### Search among crystals of four elements for a crystal with a given median optical transition energy

Aim: a crystal among 13 crystals of four elements with a median optical transition energy of 11.2 eV, within 0.2 eV. Method: HSE06 in VASP 6.6.1, one candidate at a time.

Known values of the band gap, from earlier calculations, for each candidate:

```
candidate    structure  band gap (eV)
Mg4ZnHgO6        P-3m1           2.60
ZrGe2SnO6       P4/mmm           2.52
CuSiBiS            R3m           0.88
Ba2HfTiO6        Fm-3m           4.00
LaYAl2O6        P4/mmm           4.62
La2AlGaO6          R-3           5.94
MgBeGe2P4          I-4           1.97
ZrSnPb2O6       P4/mmm           3.59
Ga2TeSeS            Cc           2.80
AlGaAg2Se4         I-4           1.89
CuBSeS      I2_12_12_1           2.58
AlGaTeS2          Imm2           2.95
CdCu2SiTe4       I-42m           1.31
```

Among crystals of four elements, a larger band gap has mostly gone with a higher median optical transition energy in earlier results. I let this guide my choice.

1. I begin with AlGaAg2Se4 and obtain a median optical transition energy of 6.2 eV.
2. Since the result falls short of the target, I choose Ba2HfTiO6, with a larger band gap of 4.00 eV. It yields 9.9 eV.
3. A straight line through the last two results puts the target at a band gap of about 4.74 eV. Among the remaining candidates, LaYAl2O6 comes nearest (4.62 eV). It gives 11.1 eV.

This crystal is the one I was looking for, so the search ends here.